The share of N replaced by C at which NbMoN2 (Pmm2) attains a chosen lattice parameter c

For NbMoN2 (Pmm2), we searched for the share of N replaced by C that brings the lattice parameter c to 5.0139 Å, allowing a deviation of 0.0010 Å, using PET-OMAD-S as implemented in UPET 0.3.1. Runs are available at 0, 6.25, 12.5 and 25 % and at no other settings.

The first run, at 6.25 %, gives 5.0061 Å.
That falls short of the target. To find out which way the setting should move, we ran a second calculation at 0 %, which gives 4.9992 Å.
A straight line through the last two runs reaches the target at about 13.3 %. The nearest available setting is 12.5 %, which gives 5.0133 Å.
This is within the tolerance of the target value, so the search ends here after three runs.